SevenNet-0+D3(BJ) calculations in SevenNet 0.13.0 are used to find, among 12 crystals that contain hafnium, one with a mean nearest-neighbour distance of 2.0433 Å. A result within 0.0100 Å counts as a match. Candidates are calculated one by one.

Each candidate is listed below with its mean atomic mass, which is already known.

| candidate | mean atomic mass (u) |
|---|---|
| ZrHfO4 (C2/m) | 56 |
| ZrHf2TiO8 (P2/m) | 52 |
| ZrHfO4 (P-4m2) | 56 |
| Hf2TiSiO8 (Pm) | 47 |
| Zr3HfO8 (P-4m2) | 48 |
| BaCaZrHfO6 (Pm) | 54 |
| HfTi2SnO8 (I-4) | 43 |
| HfTiSi2O8 (I-4m2) | 34 |
| Hf2GeSnO8 (Cmm2) | 56 |
| SrMgHfPbO6 (Pmm2) | 59 |
| Ba2HfTiO6 (Fm-3m) | 60 |
| Hf5Se4S6 (Cm) | 93 |

Earlier data on crystals that contain hafnium link the mean atomic mass to the mean nearest-neighbour distance. A higher mean atomic mass there mostly means a larger mean nearest-neighbour distance. This directs the search.

First candidate: ZrHfO4 (P-4m2), with a mean nearest-neighbour distance of 2.0812 Å. This is too high. A crystal with a lower mean atomic mass is next: BaCaZrHfO6, with 54 u. It gives 2.1554 Å. BaCaZrHfO6 did not behave as the rule of thumb expects. Its result went further from the target. So the mean atomic mass alone does not decide. As the result exceeds the target, the next candidate should have a lower mean atomic mass. Hf2TiSiO8, with 47 u, yields 1.9245 Å. Linear estimate from the last two results: mean atomic mass of about 51 u. Nearest remaining candidate: ZrHf2TiO8, at 52 u. Result: 2.0392 Å. The search ends with this crystal, after four runs. Its result is within the tolerance.